Search for the thickness of a film with (110) faces that gives GaAs (zinc blende) a target electron affinity

At which thickness of a film with (110) faces does GaAs (zinc blende) have an electron affinity of 3.884 eV? A deviation of up to 0.020 eV is accepted. The search uses PBE calculations run in Quantum ESPRESSO. Calculations can be performed at 4.1, 8.2, 12.2 and 16.3 Å and at no other setting.

The search starts at 4.1 Å. The result is 3.716 eV.

The first run used a setting at one end of the range. Its result was too low. Only settings on one side now remain. The next run uses 8.2 Å. It gives 3.871 eV.

This lies within the tolerance. The search ends after two runs.